Which of 16 crystals that contain lanthanum has an elastic constant C12 of 17.2 GPa, within 4.0 GPa? Candidates were calculated one after another with MACE-MPA-0 in MACE.

Values of the mean nearest-neighbour distance from earlier calculations are available for all candidates and are collected in the table below.

| candidate | structure | mean nearest-neighbour distance (Å) |
|---|---|---|
| LaCoPS | P4/nmm | 2.557 |
| LaInRh2Pb | I4mm | 2.801 |
| KLaGeO4 | P4/nmm | 2.126 |
| LaBiTeO2 | I4mm | 2.584 |
| La4P2O3 | P-6m2 | 2.574 |
| RbLaPb2O6 | P4/mmm | 2.313 |
| LaY2N3 | P-3m1 | 2.504 |
| La5AlO9 | R3 | 2.173 |
| La2FeP2Se | P-6m2 | 2.604 |
| La3BiCl4O4 | I4mm | 2.617 |
| La2GaInO6 | R3 | 2.135 |
| LaLuSc2O6 | R3 | 2.151 |
| LaBi | rock salt | 3.338 |
| LaYSc2O6 | Fm-3m | 2.190 |
| CaLaTa2O6 | Fm-3m | 2.190 |
| BaLaBi | I4/mmm | 3.544 |

Earlier results for crystals that contain lanthanum show that those with a larger mean nearest-neighbour distance mostly have a lower elastic constant C12, and this trend guided the choice of candidates. With La2GaInO6 as the first candidate, the elastic constant C12 is 116.4 GPa. Being too high, the value calls for a larger mean nearest-neighbour distance. For LaBi, with 3.338 Å, the result is 15.8 GPa. Since its value matches the target of 17.2 GPa within the tolerance, this crystal is the one that was looked for.